Among 12 crystals of space group Imma, we look for one with a longitudinal speed of sound of 8.0 km/s, within 0.1 km/s. Each candidate is calculated in turn with MACE-MPA-0 in MACE.

Previous calculations supply the following values of mean nearest-neighbour distance:

```
candidate  mean nearest-neighbour distance (Å)
LiPTeO6                                  1.815
AlCuIr                                   2.511
MnFeNi5Pt                                2.509
MgGaInO4                                 2.042
MgAlInO4                                 1.995
ScPdIr                                   2.761
ZrVMn                                    2.601
Y2BiSbO7                                 2.134
Y2NbBiO7                                 2.137
MgZnSiS4                                 2.357
Sr3SiO                                   2.667
ScCoPd                                   2.628
```

Earlier results for crystals of space group Imma show that those with a larger mean nearest-neighbour distance mostly have a lower longitudinal speed of sound. This guides the choice among the candidates. We begin with MgZnSiS4. Its longitudinal speed of sound comes out as 6.1 km/s. Too low. The next candidate should have a smaller mean nearest-neighbour distance, so we take LiPTeO6 (1.815 Å). Its result is 8.0 km/s. Its value matches the target of 8.0 km/s within the tolerance, so this is the crystal the search looked for.